## Tuning the lattice parameter c of Si3Ge3N8 (Pm) by share of Si replaced by Sn

At which share of Si replaced by Sn does the lattice parameter c of Si3Ge3N8 (Pm) reach 8.5633 Å, within 0.0400 Å? Calculations with PET-MAD-S 1.6 in UPET 0.3.1 answer this. The available settings are limited to 0, 33.3, 66.7 and 100 %.

At 33.3 % the result is 8.0957 Å. This is too low, and one run does not show which way to go. A second run at 66.7 % gives 8.3773 Å.

Taking the last two runs as a straight line, the target falls at about 89 %. The closest setting available, 100 %, yields 8.5498 Å. The result is within the tolerance, and the search stops.